This part of the data set asks at which share of In replaced by Al the mean nearest-neighbour distance of InSb (rock salt) reaches 2.87 Å, within 0.01 Å. The answer comes from calculations with PET-OMat-S in UPET. The data set contains runs for 0, 25, 50, 75 and 100 %, and for no other settings.

At 75 %, the first calculation gives 2.93 Å. Too high so far. A second point is needed to find the direction, and the run at 100 % gives 2.87 Å. The result is within the tolerance, so the search stops here.